The aim is to find the biaxial strain in the (001) plane that brings the mean nearest-neighbour distance of Ba2HfTiO6 (P4/mmm) to 2.1836 Å, to within 0.0010 Å. Calculations use r2SCAN in the unnamed code. We can run at -1.5, -0.75, 0, +0.75 and +1.5 % only.

A first run at 0 % returns 2.1769 Å. So far the result is too low. Given that stretching a crystal usually moves its atoms apart, +1.5 % is the natural next step, and it gives 2.1891 Å.

Drawing a straight line through the last two points puts the target near +0.82 %. We run the closest available setting, +0.75 %, and get 2.1829 Å. Since this falls within the tolerance, no further run is needed.

The following table gives each run in turn, from first to last.

| strain (%) | mean nearest-neighbour distance (Å) |
|---|---|
| 0 | 2.1769 |
| 1.5 | 2.1891 |
| 0.75 | 2.1829 |